At which shear strain between [001] and [110] does the band gap of CdTe (zinc blende) equal 0.75 eV, within 0.01 eV? Calculations with MS-B86bl in VASP 6.6.1 settle it. Only 0, +1.5, +3 and +4.5 % can be used. Other settings are not available for runs.

The first run is at 0 %. It gives 0.86 eV.
The first run used the setting at one end of the range. Its value was too high. Only settings on one side remain. The next run uses +1.5 %. It gives 0.82 eV.
The last two runs suggest, on a straight line, a setting of about +4.1 %. The nearest available one is +4.5 %. At +4.5 %, the value is 0.75 eV.
That is close enough to 0.75 eV. No further runs are needed.